We asked at which share of Ga replaced by B the Young's modulus of GaAs (zinc blende) reaches 212 GPa, to within 9 GPa, and answered this with PBEsol calculations in VASP 6.6.1. Runs could be performed only at 0, 25, 50, 75 and 100 %.

The search begins at 50 %, with a result of 163 GPa.

The result is too low, but with only one point the direction of change is unknown. A second run at 75 % gives 213 GPa. This is within the tolerance of the target, and the search ends here.